We want to find the biaxial strain in the (001) plane at which ZnCu2SiTe4 (I-42m) has a density of 5.36 g/cm³, give or take 0.01 g/cm³. The runs use optB88-vdW in SIESTA. You can choose from 0, +0.8, +1.6 and +2.4 %. Other settings cannot be run.

We start at 0 % and get 5.39 g/cm³.

The result so far is too high. Since stretching a crystal usually lowers its density, the next run moves to +1.6 %, which gives 5.33 g/cm³.

Drawing a straight line through the last two points puts the target near +0.80 %. We run at +0.8 %, the closest setting we can use, and get 5.36 g/cm³.

This meets the target within the tolerance. The search took three runs in total.